# Tuning the volume per atom of Ti3Pt (Pm-3n) by strain along [111] under uniaxial stress

This memo reports a search for the strain along [111] under uniaxial stress at which Ti3Pt (Pm-3n) has a volume per atom of 16.08 Å³, to within 0.01 Å³. All runs use PET-OMat-S in UPET 0.3.1. Only the following settings can be checked: -1.5, 0, +1.5 and +3 %.

First, at 0 %: 16.01 Å³.
At this stage the value is too low. Given that stretching a crystal usually gives it more volume, +1.5 % is the setting to try. It returns 16.09 Å³.
The result meets the target (16.08 Å³) within tolerance. Search complete.